Here is a search problem. Which of these 10 crystals that contain hafnium has a band gap of 2.93 eV to within 0.10 eV? We answer it with VASP at the optB86b-vdW level, one candidate after another. A relaxation with LDA provided the crystal structures for these calculations.

To guide the choice, we use the mean atomic mass, which is known for all candidates:

```
candidate               mean atomic mass (u)
HfWN2 (P-6m2)                          97.59
HfSi2N4 (Pm)                           41.53
HfSi4GeN8 (Pm)                         33.97
HfSiGe2O8 (Cmm2)                       39.99
HfWC2 (P-6m2)                          96.59
SrCaHf4Sn2O12 (I4/mmm)                 63.55
HfWCN (P31m)                           97.09
Sr3HfTi2O9 (P-3m1)                     45.41
Hf3W3C2N4 (P321)                       97.25
Hf3W3C5N (P31m)                        96.75
```

This trend holds for crystals that contain hafnium in earlier results: a higher mean atomic mass mostly comes with a smaller band gap. It helps us decide which candidate to try. We start with HfSi2N4, which gives 2.45 eV. This is too low, so a crystal with a lower mean atomic mass is chosen next: HfSi4GeN8, with a mean atomic mass of 33.97 u. It gives 2.97 eV. So this crystal is the one we were looking for.